### Crystals of space group R3m screened for a given volume per atom

We searched 12 crystals of space group R3m for one with a volume per atom of 23.017 Å³, within 0.700 Å³, calculating the volume per atom of each candidate in turn with r2SCAN in VASP. For all candidates, the mean atomic mass was available in advance, as listed in the following table.

| candidate | mean atomic mass (u) |
|---|---|
| Ge3C | 57.48 |
| LaLuBiAs | 149.45 |
| In2SbN | 91.35 |
| CdSiTeC | 70.03 |
| TiCrSiC | 34.99 |
| InBN2 | 38.41 |
| AlIn3Sb3N | 93.84 |
| CdPb4Te4S | 148.37 |
| Ga5As2P2N | 57.44 |
| AlGa6P4N3 | 43.66 |
| KHO | 18.70 |
| Al7Sb2P5 | 41.95 |

Previous results for crystals of space group R3m pointed to a larger volume per atom in those with a higher mean atomic mass, and this served as the guide for the search.

The calculation for the first candidate, AlGa6P4N3, gave 16.255 Å³.

Since the value was too low, the next candidate had a higher mean atomic mass. This was In2SbN, with a mean atomic mass of 91.35 u, and it gave 24.123 Å³.

That was too high, so a crystal with a lower mean atomic mass came next: CdSiTeC, whose mean atomic mass was 70.03 u. It gave 22.508 Å³.

This was the crystal we had been looking for, and the search ended there.